**Matching a wanted minimum direct gap across crystals that contain silicon**

Goal: a minimum direct gap of 6.61 eV, within 0.20 eV, among 12 crystals that contain silicon. Candidates are calculated singly with PBE in CP2K. Before these calculations, all structures were relaxed with a different method, LDA.

The mean atomic mass of each candidate is already known and is listed below.

```
candidate           mean atomic mass (u)
HfSiGe2O8 (Cmm2)                   39.99
Si5Sn (C2/m)                       43.19
SiGe5N8 (I-4)                      35.95
MgSiO3 (R-3)                       20.08
SiGe4 (C2/m)                       63.72
Si3GeO8 (C2)                       23.74
Hf2TiSiO8 (I-4m2)                  46.74
ZrSi5N8 (I-4)                      24.55
In2CdSiO6 (I4/m)                   46.61
SnSiO4 (I4_1md)                    35.13
Si4SnC5 (R3m)                      29.11
ZrHf2Si2SnO12 (C2)                 45.28
```

Earlier results for crystals that contain silicon show that those with a higher mean atomic mass mostly have a smaller minimum direct gap. This guides the choice of the next candidate.

First comes SnSiO4, whose minimum direct gap is 2.51 eV. This is too low, so the next candidate has a lower mean atomic mass: MgSiO3, at 20.08 u. It gives 6.58 eV. Its value matches the target of 6.61 eV within the tolerance, so this is the crystal we were looking for.